At which biaxial strain in the (111) plane does the in-plane stress of CsLiCrO4 (F-43m) reach -2.074 GPa, within 0.200 GPa? Calculations with PBE in the unnamed plane-wave code answer this. Calculations can be run only at the settings -3, -1.5, +1.5 and +3 %, so the answer has to be taken from among these values.

A first run is made at +1.5 %. It gives 0.928 GPa. It is known that more stretching needs more tensile stress. As the value obtained so far is too high, the search moves to -1.5 %, and the result there is -1.007 GPa.

Drawing a straight line through the two latest points puts the target at roughly -3.2 %. At -3 %, the nearest available setting, the result is -2.072 GPa. Since this falls within the tolerance, the search is complete after three runs.